# Matching a required refractive index among crystals of space group P3m1 that contain nitrogen

The task is to find, among 9 crystals of space group P3m1 that contain nitrogen, one with a refractive index of 2.247 within 0.030. Candidates are calculated one by one with PBEsol in the unnamed code. The minimum direct gap of each candidate is known from earlier calculations and is listed below.

```
candidate  minimum direct gap (eV)
ZrZnN2                         2.6
Al2BN3                         4.5
ScBN2                          2.1
YAlInN3                        1.9
Al2GaB3N6                      3.6
ScAlBN3                        2.7
ScGa5N6                        2.0
ScAl2N3                        2.9
ScAl2InN4                      1.6
```

For crystals of space group P3m1 that contain nitrogen, earlier results link a larger minimum direct gap to a lower refractive index in most cases. The choice of the next candidate follows this trend. The calculation for ScGa5N6 comes first and yields 2.484. The value is too high. With a larger minimum direct gap of 2.9 eV, ScAl2N3 is next and gives 2.352. A straight line through the two latest results gives about 3.6 eV for the minimum direct gap. The nearest candidate left, Al2GaB3N6 at 3.6 eV, gives 2.255. At 2.255, Al2GaB3N6 reaches the target of 2.247, after three runs.